At which share of Al replaced by Ga does the volume per atom of Al3In (Pmmm) reach 19.387 Å³, within 0.080 Å³? Calculations with PBE in GPAW 26.7.0 answer this. Runs are available only at 0, 16.7, 66.7, 83.3 and 100 %.

The run at 100 % comes first and gives 21.026 Å³. The starting setting lay at the limit of the range, and its value exceeded the target. All remaining candidates lay on one side of it. 66.7 % was tried next and gave 20.493 Å³.

Since the target was not yet reached, the search goes further to 0 %, which gives 19.404 Å³. The target of 19.387 Å³ is met within the tolerance, and the search is complete.